Finding the shear strain between [001] and [100] that gives PbO (Pbcm) a chosen minimum direct gap

Using PBE+D3(BJ) in the unnamed code, we look for the shear strain between [001] and [100] that gives PbO (Pbcm) a minimum direct gap of 2.15 eV, within 0.01 eV. Only a discrete set of settings can be examined here, namely 0, +2.25, +4.5 and +6.75 %.

The search starts at 0 %, where the calculation gives 2.19 eV. The first run used a setting at one end of the available range, and its value came out too high. Only the settings on one side of it therefore remain, and the next is +2.25 %, which gives 2.18 eV. The direction was right but the distance too small. The next run, at +4.5 %, gives 2.16 eV. This lies within the tolerance of the target, so the search ends after three runs.

It is useful to see the whole sequence at once, and the table below gives each run in the order in which it was made.

| strain (%) | minimum direct gap (eV) |
|---|---|
| 0 | 2.19 |
| 2.25 | 2.18 |
| 4.5 | 2.16 |